### Finding the pressure that gives AlIn2AsP2 (P3m1) the wanted minimum direct gap

I need the pressure at which AlIn2AsP2 (P3m1) has a minimum direct gap of 0.73 eV, with a tolerance of 0.01 eV. To find it I ran WC calculations in FLEUR MaX-R8.1 at several settings. All structures used here had already been relaxed with PBE. Only the following settings can be run: 0, 0.5, 1 and 2 GPa.

The first run, at 0 GPa, gives 0.69 eV. I began at one end of the available settings. The value was too low, so the only settings left to try were on one side, and I continued with 0.5 GPa. It gave 0.74 eV.

That meets the target within tolerance. I ended the search after two runs. By interpolation, the setting for exactly 0.73 eV is close to 0.400 GPa.